Among 9 elemental crystals, one is sought whose density of states near the Fermi level equals 0.50 states/eV per atom to within 0.03 states/eV per atom. Candidates are calculated one by one with r2SCAN+D4 in VASP 6.6.1. The mean nearest-neighbour distance of each candidate is known from earlier calculations and is listed below.

```
candidate,structure,mean nearest-neighbour distance (Å)
Se,Pm-3m,2.8003
Ba,bcc,4.3800
Bi,Pm-3m,3.2410
Ca,fcc,3.9265
Mg,fcc,3.1696
Rb,I4_1/amd,4.7206
Ag,R-3m,2.8728
K,bcc,4.6031
Li,bcc,3.0085
```

Previous results for elemental crystals relate the two properties. Those with a larger mean nearest-neighbour distance mostly have a higher density of states near the Fermi level, and this directs the choice.

For the first candidate, Mg, the calculated density of states near the Fermi level is 0.44 states/eV per atom. The result falls short of the target. The next candidate should have a larger mean nearest-neighbour distance, and Bi, at 3.2410 Å, is chosen. It yields 0.51 states/eV per atom. The calculation for Bi gives 0.51 states/eV per atom, which meets the target.